This section seeks the biaxial strain in the (001) plane that brings the Fermi velocity of AlFeCo2 (Heusler) to 3.435 ×10⁵ m/s within 0.100 ×10⁵ m/s, using a series of LDA calculations in VASP 6.6.1. The set of settings at which calculations were possible is limited to -3, -2, -1 and 0 %.

The starting point is 0 %, for which the calculation returns 3.999 ×10⁵ m/s. A value that is too high at an extreme setting leaves only one direction open. Accordingly, −2 % was examined next, and it gave 3.234 ×10⁵ m/s. Between −2 % and 0 % the value passes through the target. A calculation at −1 %, inside this range, gives 3.766 ×10⁵ m/s. No available setting meets the target. The target of 3.435 ×10⁵ m/s lies between the results for the neighbouring settings −2 % and −1 %, yet neither result falls within the tolerance. The closer of the two is −2 %, with 3.234 ×10⁵ m/s. Linear interpolation between them reaches the target at approximately −1.6 %.